# Locating a crystal with a chosen maximum zone-centre phonon frequency without LO shift among crystals that contain strontium

Using r2SCAN in VASP, we went through 11 crystals that contain strontium one candidate at a time, looking for one with a maximum zone-centre phonon frequency without LO shift of 408.8 cm⁻¹, within 20.0 cm⁻¹.

We start from the mean nearest-neighbour distance values of the candidates, which earlier calculations have already provided.

<table>
<tr><th>candidate</th><th>mean nearest-neighbour distance (Å)</th></tr>
<tr><td>SrSi2 (CdI2 type)</td><td>2.673</td></tr>
<tr><td>SrAu2 (P6/mmm)</td><td>2.954</td></tr>
<tr><td>SrHfSb2Se2 (P4mm)</td><td>2.872</td></tr>
<tr><td>SrTl (CsCl type)</td><td>3.526</td></tr>
<tr><td>SrS2 (Immm)</td><td>2.425</td></tr>
<tr><td>SrAl2As2 (P6_3/mmc)</td><td>2.658</td></tr>
<tr><td>SrAl2P2 (P6_3/mmc)</td><td>2.570</td></tr>
<tr><td>Sr2PdO3 (Immm)</td><td>2.176</td></tr>
<tr><td>SrAuBi (P6_3/mmc)</td><td>3.058</td></tr>
<tr><td>Sr4As2O (I4/mmm)</td><td>2.743</td></tr>
<tr><td>Sr2ZrO4 (I4/mmm)</td><td>2.172</td></tr>
</table>

Earlier work on crystals that contain strontium shows that their mean nearest-neighbour distance and maximum zone-centre phonon frequency without LO shift mostly move in opposite directions: a larger mean nearest-neighbour distance tends to mean a lower maximum zone-centre phonon frequency without LO shift. This informs our choice.

1. The search starts with SrTl, which gives 90.7 cm⁻¹.
2. Being below the target, this calls for a candidate with a smaller mean nearest-neighbour distance. SrAu2, at 2.954 Å, gives 121.2 cm⁻¹.
3. The result falls short of the target, which points to a smaller mean nearest-neighbour distance. We therefore take SrS2 (2.425 Å) and obtain 486.7 cm⁻¹.
4. A linear estimate from the two latest results points to a mean nearest-neighbour distance around 2.538 Å, and SrAl2P2 (2.570 Å) is the nearest candidate still left. It gives 442.6 cm⁻¹.
5. The last two results, joined by a straight line, suggest a mean nearest-neighbour distance of about 2.681 Å. Among the remaining crystals, SrSi2 with 2.673 Å is closest. Its result is 416.6 cm⁻¹.

This is close enough to 408.8 cm⁻¹ to satisfy the tolerance, and we take this crystal as the result.